# Search among point defects in crystals that contain nitrogen for a target defect formation energy

This search looks among 14 point defects in crystals that contain nitrogen for a defect formation energy of 7.07 eV, within 0.20 eV, calculating one candidate at a time with SevenNet-l3i5 in SevenNet.

Earlier calculations give the outward shift of the neighbours for each candidate, as listed below.

```
candidate  crystal structure                                                     defect  mean outward shift of neighbours (Å)
Hf4TiN5               I4/mmm                 N vacancy (next to 6 Hf), cell of 49 atoms                                 -0.02
YSc4InN6                Cmmm                  N vacancy (site 1 of 4), cell of 23 atoms                                  0.01
Li3CoN2                 Ibam  Li vacancy (next to 1 Co, 5 Li and 4 N), cell of 23 atoms                                 -0.09
YSc2AlN4                C2/m                               Sc vacancy, cell of 31 atoms                                  0.21
LiGe2N3               Cmc2_1                               Ge vacancy, cell of 35 atoms                                  0.13
ZrTiN2                P4/mmm        N vacancy (next to 4 Ti and 2 Zr), cell of 31 atoms                                  0.02
ZrHfN2                 P-3m1                 N vacancy (next to 6 Hf), cell of 31 atoms                                  0.00
NbN                  WC type                                N vacancy, cell of 35 atoms                                  0.05
HfBrN                      –                         N vacancy, sheet, cell of 23 atoms                                  0.04
Si2GeN4                 Imma                               Ge vacancy, cell of 27 atoms                                  0.09
HfTi2N3               I4/mmm                               Ti vacancy, cell of 29 atoms                                  0.10
GaAlN2                  R-3m                               Al vacancy, cell of 31 atoms                                  0.13
TiNb3N4                P-6m2                 Nb vacancy (site 1 of 2), cell of 31 atoms                                  0.10
ZrTiInN                P-6m2                        In-on-Ti antisite, cell of 32 atoms                                  0.18
```

Guiding the choice here is a trend from earlier results for point defects in crystals that contain nitrogen, in which a larger outward shift of the neighbours mostly comes with a higher defect formation energy. For the first candidate, the In-on-Ti antisite in ZrTiInN, the result is 2.91 eV. The Sc vacancy in YSc2AlN4 follows, as its outward shift of the neighbours of 0.21 Å is larger and the last result was too low. The result is 7.17 eV. That value lies within the tolerance, and the search among crystals ends here after two runs.